At which biaxial strain in the (0001) plane does the mean nearest-neighbour distance of AlBAs2 (R3m) come to 2.163 Å? The answer is found by calculations with PBEsol in VASP. A deviation of up to 0.002 Å is accepted. Only the settings -2, -1, 0, +1 and +2 % are available for runs.

The first run is at 0 %. It gives 2.180 Å. The value so far is too high. Since stretching a crystal usually moves its atoms apart, the next setting is taken from the side this points to. That setting is −1 %. It gives 2.172 Å.

A straight line through the last two runs reaches the target at about −2.1 %. The nearest available setting is −2 %. The run at −2 % gives 2.164 Å. The result 2.164 Å at −2 % meets the target. In total, three runs were made.